### Which of the crystals that contain germanium has the wanted band gap

The task is to find, among 14 crystals that contain germanium, a crystal with a band gap of 0.58 eV, within 0.04 eV. We calculate the band gap for one candidate after another, with PBE+D2 in Quantum ESPRESSO. All structures had first been relaxed with rev-vdW-DF2, and the calculations were then done on those structures.

The following table shows the mean atomic mass for all candidates, taken as known.

```
candidate    structure  mean atomic mass (u)
Ge4TeSe2S           Cm                  76.0
Ge4Se3S           Pmm2                  69.9
ScGe2SbS5         P3m1                  52.5
VGe2SbSe5         P3m1                  79.2
Ge2Sn2Te3Se         Pm                 105.6
GeSnTeSe            Pm                  99.5
GeSb2Se4           R3m                  90.3
GeSnPCl         Pmn2_1                  64.4
Si7Ge3C4           R3m                  33.0
GeSb2Te4          R-3m                 118.1
ZnGeO2            C2/m                  42.5
VGe2SbTe5         P3m1                 106.2
Mo2GeSnTe6          R3                 114.9
ScGe2SbTe5        P3m1                 105.6
```

In earlier results for crystals that contain germanium, crystals whose mean atomic mass is higher mostly have a band gap that is smaller. This gives us a reasonable order in which to try the candidates.

1. Our starting candidate is Ge2Sn2Te3Se. Its band gap turns out to be 0.16 eV.
2. This is too low, so we turn to a crystal with a lower mean atomic mass: Ge4TeSe2S, whose mean atomic mass is 76.0 u. It gives 0.61 eV.

The result lies within the tolerance, which makes this the crystal sought. No further candidates need to be checked.